### Finding the thickness of a film with (11-20) faces that gives AlBPN (P3m1) the wanted ionisation energy

Calculations with GPAW 26.7.0 at the HSE06@PBE level are employed to determine the thickness of a film with (11-20) faces at which the ionisation energy of AlBPN (P3m1) equals 5.428 eV within 0.020 eV. Structural relaxation preceded the calculations and was performed with PBE. Only the settings 6.3, 7.9, 9.5 and 11.1 Å are accessible to the calculations, which restricts the comparison to these points.

At 9.5 Å, the initial calculation yields 5.484 eV. The result exceeds the target, but one run alone does not reveal which way to move, so a further calculation at 7.9 Å follows and gives 5.635 eV. Reversing direction after a step the wrong way, the search continues at 11.1 Å and obtains 5.417 eV. This lies within the tolerance, and the search ended there.